# Which of the films that contain molybdenum reaches a target density of states near the Fermi level

We search 10 films that contain molybdenum for one with a density of states near the Fermi level of 0.77 states/eV per atom within 0.02 states/eV per atom, calculating the density of states near the Fermi level with PBEsol in GPAW for one candidate at a time.

The table below lists the mean nearest-neighbour distance of each candidate from earlier calculations.

```
candidate	crystal structure	film	mean nearest-neighbour distance (Å)
Nb2WMo2(0001)	R-3m	9.2 Å	2.618
WMoSi2As2(100)	–	8 Å, As at the surface	2.613
Ta3Co2Mo(110)	Fmm2	8.5 Å	2.481
W2MoSi6(100)	C2/m	5.9 Å	2.427
Mo6C5(110)	C2/m	4.4 Å	2.015
TaNb3Mo2(11-20)	P-3m1	6.8 Å	2.733
ReMoTe2S2(110)	Imm2	5.0 Å	2.450
RuMoGe2(100)	P2_1	9.8 Å	2.465
WMoC2(11-20)	P-6m2	8.7 Å	2.118
NbMo(010)	Cmmm	4.5 Å	2.642
```

In earlier results for films that contain molybdenum, the density of states near the Fermi level is mostly higher where the mean nearest-neighbour distance is larger. This guides which candidate we examine next. The search begins with Ta3Co2Mo(110), which yields 1.06 states/eV per atom. The value exceeds the target, and we choose WMoC2(11-20), whose mean nearest-neighbour distance is smaller at 2.118 Å. It gives 0.43 states/eV per atom. This is too low, so we turn to a crystal with a larger mean nearest-neighbour distance: W2MoSi6(100), with 2.427 Å, gives 0.47 states/eV per atom. The value falls short of the target, and we choose RuMoGe2(100), whose mean nearest-neighbour distance is larger at 2.465 Å. It gives 0.78 states/eV per atom. This crystal meets the requirement, and no further candidates need checking.